A mean nearest-neighbour distance of 2.530 Å, within 0.002 Å, was sought for GaIn5P6 (P3m1) by varying the biaxial strain in the (0001) plane. All runs were performed with GFN1-xTB in tblite 0.8.0. The settings available for the runs are limited to -2, -1, 0, +1 and +2 %.

Initially, a value of 2.541 Å was obtained at 0 %. The result up to this point was too high. This, together with the fact that stretching a crystal usually moves its atoms apart, led to −2 % being calculated next, and 2.520 Å was obtained. According to a straight line through the two latest results, the target lies at about −1.0 %. At −1 %, the nearest possible setting, 2.530 Å was obtained. This lies within the tolerance, and the search was ended after three runs.